Candidate search by mean nearest-neighbour distance across crystals of space group C2/m

This memo reports a search among 12 crystals of space group C2/m for one with a mean nearest-neighbour distance of 3.151 Å, to within 0.020 Å. Candidates are calculated one after another with PBE+D3(BJ) using Quantum ESPRESSO.

The mean atomic mass of every candidate is already known and is listed below.

```
candidate	mean atomic mass (u)
CdTe3N	101.8
CdAsTe3	114.0
Te	127.6
CuSbCl4	54.5
InSe	96.9
BiBr3	112.2
CaMgH4O4	13.2
CdSbTe3	123.4
GeSnSe4	84.5
ZnCdBr4	82.9
NaBiCl4	62.3
CdPTe3	105.2
```

Earlier results for crystals of space group C2/m show that those with a higher mean atomic mass mostly have a larger mean nearest-neighbour distance. This guides the choice of candidates.

Starting with CuSbCl4 gives a mean nearest-neighbour distance of 2.586 Å.

Next, InSe, picked for its higher mean atomic mass of 96.9 u because the last value was too low. It returns 2.686 Å.

With the result too low, the search moves to Te, whose mean atomic mass is 127.6 u, a higher value. It yields 3.144 Å.

That matches the target of 3.151 Å, and the search ends after three runs.